### Searching among crystals that contain sulfur for a crystal with a chosen density of states near the Fermi level

Which of 8 crystals that contain sulfur has a density of states near the Fermi level of 0.398 states/eV per atom, to within 0.030 states/eV per atom? The density of states near the Fermi level is calculated for one candidate after another with PBEsol in Elk 10.4.9. The crystal structures used here had been relaxed beforehand with PBE.

The table gives the known mean atomic mass of every candidate.

```
candidate    structure  mean atomic mass (u)
CdSnSeS         P4/mmm                 85.54
TiS          NiAs type                 39.96
TiS          rock salt                 39.96
ZrSbS2            Pmm2                 69.28
TiS        zinc blende                 39.96
Zn4Se3S          Pm-3m                 66.31
TlCu2S2         I4/mmm                 79.12
Ni3S2              R32                 48.04
```

Guiding the choice is a rule from earlier results for crystals that contain sulfur: as mean atomic mass rises, density of states near the Fermi level mostly falls. The first candidate is Zn4Se3S, with a density of states near the Fermi level of 0.270 states/eV per atom. Too low. Next is Ni3S2, whose mean atomic mass of 48.04 u is lower, with a result of 0.414 states/eV per atom. That matches 0.398 states/eV per atom closely enough, so the search stops after two runs.